At which number of layers does the band gap of SnS2 (P6_3mc) come to 1.379 eV, within 0.020 eV? This is determined here with LDA calculations carried out in PySCF. Structural relaxation had been carried out with r2SCAN+D3(BJ) before the properties were calculated. It should be kept in mind that the runs are restricted to the settings 1, 2, 3 and 4 layers.

The search begins at 4 layers, where the result is 1.173 eV.

With the first run at an extreme setting and its value too low, all remaining choices lay on one side. Of these, 2 layers was taken next. Its result was 1.372 eV.

The value now agrees with the target of 1.379 eV within the tolerance, and the search is complete after two runs.